The question addressed was which of 8 indium-doped crystals that contain nitrogen would have a maximum gap near the Fermi level of 0.9 eV with a tolerance of 0.1 eV. Calculations with PBE in VASP 6.6.1 were performed on one candidate at a time. Values of the distance to the site's neighbours for each candidate were available from earlier calculations and are listed in the following table.

```
candidate,crystal structure,defect,mean distance to neighbours (Å)
LiSi2N3,Cmc2_1,"In-doped, cell of 36 atoms",2.0813
GaAlN2,P3m1,"In-doped, cell of 36 atoms",2.1206
Al2GaN3,P3m1,"In-doped, cell of 48 atoms",2.1007
Sr2NCl,R-3m,"In-doped, cell of 28 atoms",2.3689
MgGeN2,R-3m,"In-doped, cell of 28 atoms",2.2761
MgSiN2,R-3m,"In-doped, cell of 28 atoms",2.2927
Li4ZnH3N3,Imm2,"In-doped, cell of 44 atoms",2.2440
Si3Ge3N8,Imm2,"In-doped, cell of 28 atoms",2.0816
```

Earlier work on indium-doped crystals that contain nitrogen had shown a general tendency for a larger distance to the site's neighbours to accompany a smaller maximum gap near the Fermi level, and the search followed this tendency.

For In-doped LiSi2N3, the first candidate, the calculated maximum gap near the Fermi level was 4.2 eV. The value lay above the target, so the search moved to a larger distance to the site's neighbours. For In-doped Sr2NCl, with 2.3689 Å, the calculation gave 0.7 eV. The value lay below the target, so the search moved to a smaller distance to the site's neighbours. For In-doped MgSiN2, with 2.2927 Å, the calculation gave 3.1 eV. After three runs, the search was closed without a result. The rule that guided it, applied to the values already obtained, called for a distance to the site's neighbours between 2.2927 Å and 2.3689 Å. No candidate that remained untried fell within these bounds, and the nearest value found was 0.7 eV, for In-doped Sr2NCl.